### Matching a desired effective hole mass within crystals of space group I4/mmm

We search 10 crystals of space group I4/mmm for an effective hole mass of 0.8 mₑ within 0.1 mₑ. The effective hole mass of each candidate is calculated separately with vdW-DF-cx in SIESTA. The band gap of each candidate is known from earlier calculations. The values are listed below.

| candidate | band gap (eV) |
|---|---|
| Sr2TiO4 | 2.001 |
| Mg3Cd2O5 | 0.862 |
| Li4AgBr5 | 1.880 |
| Cu2CN2 | 0.342 |
| BaO2 | 2.324 |
| SrO2 | 2.781 |
| K2NaCl3 | 5.136 |
| Ca2SiO4 | 4.409 |
| Li4AgI5 | 1.524 |
| Li4AgF5 | 0.641 |

The choice of candidates is guided by earlier results for crystals of space group I4/mmm. In these, the effective hole mass is mostly larger when the band gap is larger.

Starting with Li4AgF5, the result is 1.0 mₑ. The result is above the target. A smaller band gap is chosen next: Cu2CN2, with 0.342 eV, which gives 0.8 mₑ. This value is within the tolerance. The search ends with this crystal, after two runs.